# Choosing the biaxial strain in the (001) plane for a set minimum direct gap in ZnCdGe4O10 (Amm2)

At which biaxial strain in the (001) plane does the minimum direct gap of ZnCdGe4O10 (Amm2) reach 1.52 eV, within 0.01 eV? Calculations with LDA in VASP 6.6.1 answer this. Before these calculations, all crystal structures had been relaxed with PBEsol. Results can be obtained at -2.4, -1.6, -0.8 and 0 % only.

The search starts at 0 %. The result is 1.31 eV. At the extreme setting of the first run, the value is too low. This leaves settings on one side only. The search moves to -1.6 %. It gives 1.44 eV. The linear estimate from the last two runs is about -2.58 %. The next run uses the nearest available setting, -2.4 %, and gives 1.52 eV. With 1.52 eV at -2.4 %, the target of 1.52 eV is met.